Biaxial strain in the (100) plane required for a target band gap in LuNbSi2O8 (I-4m2)

The question considered is which biaxial strain in the (100) plane brings the band gap of LuNbSi2O8 (I-4m2) to 2.529 eV, with a tolerance of 0.020 eV. It is answered by PBE calculations in CP2K. Results exist for the settings 0, +1.2, +2.4 and +3.6 % only. Intermediate settings were not computed.

At 0 %, the initial calculation yields 2.575 eV.

The search began at the end of the range of settings. That result exceeded the target, which leaves settings in only one direction. Accordingly, +1.2 % followed, with a result of 2.487 eV. For this entry no available setting is accepted. The target, 2.529 eV, falls between the results at 0 % and +1.2 %, two neighbouring settings, and neither is within the tolerance. The closest value, 2.487 eV, comes from +1.2 %. On a straight line between the two results the target corresponds to about +0.6 %.